**Finding a specified elastic constant C11 among crystals of space group R-3**

Aim of this experiment: find, among 11 crystals of space group R-3, one with an elastic constant C11 of 201.7 GPa (tolerance 10.0 GPa). Method: SevenNet-l3i5 in SevenNet 0.13.0, one candidate after the other. We begin from values obtained in earlier calculations. The formation energy of each candidate is shown below.

```
candidate,formation energy (eV/atom)
CdPtCl6,-0.648
Lu6AlGaO12,-3.378
Lu2CdSiO6,-2.744
Li2TaNbS6,-0.936
Lu3AlO6,-3.518
Al3GaS6,-0.896
InCuC2O6,-1.235
Ba6Na2BiSbO12,-2.180
ZnGeH6,0.248
Lu4Ti3O12,-3.350
Sc2SnPbO6,-2.371
```

Earlier results for crystals of space group R-3 show that those with a higher formation energy mostly have a lower elastic constant C11. This guides the choice of the next candidate.

For Lu6AlGaO12, the first candidate, the elastic constant C11 is 282.5 GPa.

Since we are above the target, we move to a higher formation energy. Sc2SnPbO6, at -2.371 eV/atom, gives 204.6 GPa.

The search is complete: this is the crystal we were after, found after two runs.